The task is to find the biaxial strain in the (0001) plane at which the minimum optical phonon frequency of Ru (hcp) reaches 57 cm⁻¹, within 2 cm⁻¹. We answer this with CHGNet 0.3.0 calculations in the chgnet package. In this workflow the setting can take the values -1, 0, +1 and +2 % and nothing in between.

The first run, at 0 %, gives 82 cm⁻¹.

This is above the target, and one run does not show which way to go, so a second run is made at +2 %. It gives 104 cm⁻¹.

Since the last step went the wrong way, we switch to -1 % and get 58 cm⁻¹.

Since this is close enough to 57 cm⁻¹, within the tolerance, no further runs are needed. The search took three runs in total.